We search 10 crystals that contain titanium for one with an elastic constant C33 of 294.62 GPa. A deviation of up to 20.00 GPa is accepted. Each candidate is calculated in turn with PBEsol in the unnamed code.

The following table lists the formation energy of the candidates. Each value is taken from earlier calculations.

```
candidate	structure	formation energy (eV/atom)
TiTaAlRh	P4mm	-0.452
Ti2Pt2SiGe	R3m	-0.942
Ti6AlInC2	P4/mmm	-0.644
TiNiSi2	P4/mmm	-0.601
SrTi2SnO6	P4/mmm	-2.768
ZrTi2NbN4	P4mm	-1.698
ZrHfTi2N4	P4/mmm	-1.856
TiW2	I4/mmm	-0.061
TiTaNbN3	I4mm	-1.399
Ti4Al3	P6/mmm	-0.365
```

Within crystals that contain titanium, crystals with a higher formation energy mostly show a lower elastic constant C33. This comes from earlier results. It guides which candidate we try. The search begins with ZrTi2NbN4, which gives 594.23 GPa. The value lies above the target. So the next candidate should have a higher formation energy. We take Ti4Al3, whose formation energy is −0.365 eV/atom. The result is 235.92 GPa. Drawing a straight line through the two latest results gives a formation energy of about −0.583 eV/atom. The nearest candidate left is TiNiSi2, with a formation energy of −0.601 eV/atom. Its result is 282.34 GPa. This is within the tolerance of the target. This crystal is the one we were looking for.